At which share of Ga replaced by In does the Poisson's ratio of Ga4Sb3P (Amm2) come to 0.307, to within 0.002? This question is addressed through MACE-MPA-0 calculations carried out in MACE 0.3.16. The runs are restricted to 25, 50, 75 and 100 %, and no other settings are available.

The initial run was made at 100 % and produced 0.322. The first run used the setting at one end of the range, and its value came out too high. That leaves only the settings on one side, so 75 % is tried next. It gives 0.312.

The direction of the last step was correct, but its size was not sufficient. Proceeding further to 50 % gave 0.307. This value agrees with the target of 0.307 within the tolerance, and the search ends here.